### Matching a required elastic constant C12 within a set of crystals that contain magnesium

Among 10 crystals that contain magnesium, a crystal with an elastic constant C12 of 41 GPa (tolerance 3 GPa) was sought. Each candidate was calculated in turn with PBE+D3(BJ) in VASP. Previously calculated mean nearest-neighbour distances of the candidates are listed below.

| candidate | mean nearest-neighbour distance (Å) |
|---|---|
| LiMgF3 (cubic perovskite) | 2.10 |
| MgBr2 (CdI2 type) | 2.67 |
| MgSiN2 (R3m) | 1.78 |
| MgPbO2 (P4mm) | 2.11 |
| KMgF3 (cubic perovskite) | 2.17 |
| NaMgF3 (cubic perovskite) | 2.12 |
| Mg2AsBr (R3m) | 2.55 |
| MgBr2 (R-3m) | 2.67 |
| MgTe (rock salt) | 2.94 |
| MgI2 (CdI2 type) | 2.91 |

The candidates were ordered using a trend found in earlier results for crystals that contain magnesium: those with a larger mean nearest-neighbour distance mostly had a lower elastic constant C12.

Run one was done for MgBr2 (R-3m) and gave 16 GPa. The value was below the target. Mg2AsBr followed, with a smaller mean nearest-neighbour distance of 2.55 Å, and yielded 38 GPa. This crystal satisfied the criterion, and the search was closed.